This workflow searches 12 crystals of three elements for one whose minimum direct gap equals 2.330 eV to within 0.100 eV, calculating candidates one after another with LDA in ABINIT.

Earlier calculations already provide the volume per atom for every candidate, and these values are collected in the following table.

| candidate | structure | volume per atom (Å³) |
|---|---|---|
| In3AsP2 | I-4m2 | 25.52 |
| GaInN2 | I-42d | 12.88 |
| LiZnP | half-Heusler | 14.61 |
| PbIF | P4/nmm | 24.72 |
| BaSnO3 | cubic perovskite | 13.68 |
| CaTiO3 | cubic perovskite | 10.99 |
| Si3SnO8 | Cmmm | 8.61 |
| MgZnO2 | R3m | 11.38 |
| Al2AsP | P-4m2 | 21.07 |
| YNiSb | half-Heusler | 19.97 |
| TiOF2 | P4/mmm | 13.47 |
| Al5InN6 | P-3m1 | 8.72 |

For crystals of three elements, a larger volume per atom has mostly been found together with a smaller minimum direct gap in earlier results. The search uses this to decide which candidate to calculate next. The first candidate is TiOF2, whose minimum direct gap comes out as 2.153 eV. The result falls short of the target, so the search moves to MgZnO2, whose volume per atom of 11.38 Å³ is smaller. It gives 1.792 eV. For MgZnO2 the value moved away from the target, which the rule of thumb did not predict. The volume per atom therefore does not decide the outcome alone, and the search continues. Since the result lies below the target, a crystal with a smaller volume per atom is taken next: Si3SnO8, at 8.61 Å³, which gives 3.732 eV. The linear estimate from the last two results is a volume per atom of about 10.61 Å³. Among those left, CaTiO3 lies closest (10.99 Å³) and gives 2.343 eV. After four runs, CaTiO3 gives 2.343 eV, close enough to 2.330 eV to end the search.